The question here is which pressure sets the lattice parameter a of Ba2TiTaO6 (Fm-3m) to 8.0376 Å, within 0.0040 Å, and we answer it with PBEsol calculations in SIESTA 5.4.2. Calculations are possible at 0, 1.5, 3 and 4.5 GPa and at no intermediate or further settings.

A first calculation at 0 GPa gives 8.0673 Å. So far the result is too high, and pressure usually shortens the lattice parameters. The search therefore continues with 1.5 GPa and obtains 8.0451 Å. This moves toward the target without reaching it, so the next run lies further on, at 3 GPa. It gives 8.0243 Å. Since 1.5 GPa and 3 GPa are adjacent settings whose results lie on either side of 8.0376 Å, and neither lies within the tolerance, the search stops here. It reports 1.5 GPa as the closest, with 8.0451 Å, and estimates from a straight line that the target corresponds to about 2.0 GPa.